This search concerns BN (zinc blende) and its bulk modulus. The target is 368.46 GPa, with a tolerance of 10.00 GPa. The setting to vary is the share of N replaced by P, and the runs use PET-OMAD-S in UPET. Calculations are available only at 0, 25, 50, 75 and 100 %.

At 100 %, the first run gives 159.41 GPa.
The first run was made at a setting at one end of the range, and its value was too low, so only settings on one side remain. The next run therefore uses 50 %, which gives 223.66 GPa.
The change was in the right direction. It was too small. A run further on, at 0 %, gives 363.70 GPa.
The result lies within the tolerance. The search took three runs in total.